# Tuning the mean nearest-neighbour distance of TiCoSb (half-Heusler) by pressure

Goal: a mean nearest-neighbour distance of 2.523 Å (within 0.002 Å) for TiCoSb (half-Heusler), reached by changing the pressure. Calculations were done with r2SCAN in VASP 6.6.1. Only the settings 0, 2, 4 and 8 GPa were available for the runs.

A first run was made at 0 GPa and gave 2.535 Å. Because pressure usually brings the atoms closer together and the last result was too high, the next setting followed directly: 4 GPa. Its run gave 2.514 Å. A straight line through the last two runs reached the target at about 2.3 GPa. The nearest available setting was 2 GPa, which gave 2.524 Å. That result met the target of 2.523 Å, and no further runs were made.

The table below lists every run in the order it was carried out.

| pressure (GPa) | mean nearest-neighbour distance (Å) |
|---|---|
| 0 | 2.535 |
| 4 | 2.514 |
| 2 | 2.524 |